The aim is to find, among 8 crystals of space group Pccn, one whose minimum direct gap equals 5.768 eV within 0.100 eV. Candidates are calculated one at a time with PBEsol, using VASP. For each candidate, the mean nearest-neighbour distance from earlier calculations is given below.

\begin{tabular}{lr}
\hline
candidate & mean nearest-neighbour distance (Å) \\
\hline
CO2 & 1.365 \\
P2O3 & 1.643 \\
SnO2 & 1.955 \\
Y2O3 & 2.196 \\
SiO2 & 1.616 \\
As2O3 & 1.839 \\
GeO2 & 1.731 \\
Bi2O3 & 2.129 \\
\hline
\end{tabular}

Among crystals of space group Pccn, a larger mean nearest-neighbour distance mostly goes with a smaller minimum direct gap, according to earlier results. The search uses this trend.

The calculation begins with GeO2 and yields 3.226 eV.

Since the result falls short of the target, the next candidate has a smaller mean nearest-neighbour distance. This is CO2 (1.365 Å), which gives 5.776 eV.

This matches the target of 5.768 eV, so the search ends with this crystal.